Among 14 crystals of two elements, the aim is one with a density of 6.643 g/cm³, give or take 0.400 g/cm³. The density is calculated with rSCAN in VASP for one candidate after another.

For every candidate, the mean atomic mass is known in advance, as follows.

```
candidate    structure  mean atomic mass (u)
NbRu            P4/mmm                 96.99
HfTa             P-3m1                179.72
TiGe       zinc blende                 60.25
ZnTe       zinc blende                 96.49
AlAs          wurtzite                 50.95
InN           wurtzite                 64.41
Si2Ge         I4_1/amd                 42.93
AlIr         CsCl type                109.60
Nb3Sb            Pm-3n                100.12
AlAs         NiAs type                 50.95
Al5Mo           P6_322                 38.48
YPt3        Cu3Au type                168.54
NiS          NiAs type                 45.38
Ta5Si3          I4/mcm                123.63
```

Previous results offer a hint for crystals of two elements: where the mean atomic mass is higher, the density is mostly higher too.

The first candidate is Nb3Sb, and its density comes out as 8.951 g/cm³. Too high, then. Next is InN, whose mean atomic mass of 64.41 u is lower, and it yields 6.864 g/cm³. That matches the target of 6.643 g/cm³, so this crystal is the one sought.